The task: find, among 13 crystals that contain yttrium, a crystal whose band gap is 6.23 eV, within 0.20 eV. Each candidate gets its own PBE0@PBE calculation in GPAW 26.7.0. All structures here are relaxed beforehand with PBEsol. We already know the mean atomic mass of every candidate, as the table shows.

| candidate | mean atomic mass (u) |
|---|---|
| Y2Ge2O7 (C2/m) | 40 |
| Y3AlO6 (Cm) | 39 |
| Y2GaInO6 (P-6m2) | 46 |
| YAl2InN4 (P-42m) | 39 |
| YTaO4 (P-4m2) | 56 |
| YAl2InN4 (I-4) | 39 |
| Y2GaN3 (Cm) | 48 |
| YGa3N4 (P3m1) | 44 |
| YNbO4 (P4/nbm) | 41 |
| YAlO3 (Imma) | 33 |
| Y2MgGeO6 (P4/mmm) | 37 |
| Y2Tl2Te3S (Cm) | 125 |
| RbYCdN2 (P222) | 63 |

Earlier results on crystals that contain yttrium point to a trend: where the mean atomic mass is higher, the band gap is mostly smaller. This trend guides the choice.

Our first choice, YTaO4, yields 5.06 eV.

That is too low, so we turn to a crystal with a lower mean atomic mass: Y2Ge2O7, with 40 u. It gives 6.68 eV.

Linear estimate: a mean atomic mass of about 44 u. Among the remaining crystals, YGa3N4 (44 u) comes nearest, and its result is 3.41 eV.

We need a higher value, so we choose YNbO4, with a lower mean atomic mass of 41 u. Its result is 6.36 eV.

With this crystal the search is complete after four runs, since it is the one we are looking for.